For SiGe3O8 (R-3), the goal is a minimum direct gap of 1.89 eV, with a tolerance of 0.02 eV. The setting to vary is the biaxial strain in the (10-10) plane, and each run is a PBEsol calculation in CP2K. These calculations start from structures that had already been relaxed with r2SCAN. The available runs cover -3, -2, -1 and 0 % and nothing in between.

We start at 0 % and obtain 1.74 eV.

With the first run at an extreme setting already falling short, the search can move in one direction only. It continues with -1 % and obtains 1.89 eV.

This lies close enough to the target to end the search.